We look for the shear strain between [1-100] and [0001] that brings the mean nearest-neighbour distance of CoNi2Si6 (P-3m1) to 2.3060 Å, allowing a deviation of 0.0004 Å. Each run uses PBE in VASP 6.6.1. We are restricted to runs at 0, +2.25, +4.5 and +6.75 %.

At +2.25 %, the first calculation gives 2.3113 Å. Too high so far. To learn which way the value moves, we make a second run at +4.5 %, which gives 2.3084 Å. A linear estimate based on the last two runs gives about +6.4 %. Running at the nearest setting, +6.75 %, yields 2.3059 Å. No more runs are needed, since this result is within the tolerance of the target.